Finding the strain along [110] under uniaxial stress at which Si (diamond) reaches a target volume per atom

This section determines which strain along [110] under uniaxial stress brings the volume per atom of Si (diamond) to 20.51 Å³ within 0.01 Å³, using PET-OMat-S in UPET 0.3.1. Calculations are available only at -0.8, 0, +0.8 and +1.6 %.

At 0 %, the starting point, the value is 20.42 Å³. It is known that stretching a crystal usually gives it more volume. Given a result that is too low, the search continued with +1.6 %, which gave 20.60 Å³. A linear estimate from the last two runs places the target near +0.80 %. The closest setting that can be used is +0.8 %, and it yields 20.51 Å³. The value falls within the tolerance, which ends the search after three runs.